This memo records a search for the biaxial strain in the (001) plane at which Ba2NbInO6 (P4/mmm) has a volume per atom of 14.62 Å³, within 0.03 Å³, using PBEsol in VASP 6.6.1. The accessible settings are limited to 0, +1, +2 and +3 %.

A first calculation at 0 % returns 14.24 Å³. Value so far: too low. Known behaviour: stretching a crystal usually gives it more volume. Next setting: +2 %, result 14.63 Å³. The target of 14.62 Å³ is met within tolerance, and the search stops here.